The goal is a lattice parameter a of 3.738 Å, within 0.004 Å, for ScCuS2 (P3m1). The setting to adjust is the pressure, and each run uses PBE in SIESTA 5.4.2. The settings that can be run are 0, 1.5, 3 and 6 GPa, and nothing in between.

A first calculation at 3 GPa yields 3.721 Å. So far the result is too low, and it is known that pressure usually shortens the lattice parameters. The search therefore continues with 1.5 GPa and obtains 3.741 Å. Since this is within the tolerance, no further runs are needed. In total the search took two runs.